At which biaxial strain in the (010) plane does the volume per atom of Ca2SnSb (Amm2) reach 28.28 Å³, within 0.05 Å³? Calculations with LDA in CP2K are used to find it. The choice of setting is restricted to 0, +0.8, +1.6 and +2.4 %.

The first run, at +2.4 %, gives 28.87 Å³.

Value too high. The correction follows from the fact that stretching a crystal usually gives it more volume, so +0.8 % is run next and gives 28.25 Å³.

That meets the target of 28.28 Å³. Search complete.

By interpolation, the setting for exactly 28.28 Å³ is about +0.877 %.